Which of 9 crystals that contain copper has a minimum direct gap of 1.254 eV, within 0.070 eV? The minimum direct gap is calculated with HSEsol in VASP, one candidate at a time. PBE was used beforehand to relax the crystal structures.

The table lists the mean atomic mass of each candidate, which is already known.

| candidate | structure | mean atomic mass (u) |
|---|---|---|
| CuBr | wurtzite | 71.72 |
| TiCdCu2Te4 | I-42m | 99.72 |
| Ba4Cu2S3O3 | Cm | 68.38 |
| Cu3TeS3Cl | R3m | 56.23 |
| CuRhO2 | R-3m | 49.61 |
| Cu2O | Pn-3m | 47.70 |
| Rb3CuO2 | R-3c | 58.66 |
| CuAuHgI4 | P222 | 138.39 |
| AlInCu2O4 | P-3m1 | 41.61 |

Guiding the choice here is a trend from earlier results for crystals that contain copper, in which a higher mean atomic mass mostly comes with a smaller minimum direct gap. Starting with Cu2O, the minimum direct gap comes out as 1.907 eV. CuBr follows, as its mean atomic mass of 71.72 u is higher and the last result was too high. The result is 2.041 eV. CuBr moved the result away from the target. Mean atomic mass is evidently not the only factor, and the search continues. TiCdCu2Te4 follows, as its mean atomic mass of 99.72 u is higher and the last result was too high. The result is 1.292 eV. This is within the tolerance of the target, so this crystal is the one sought.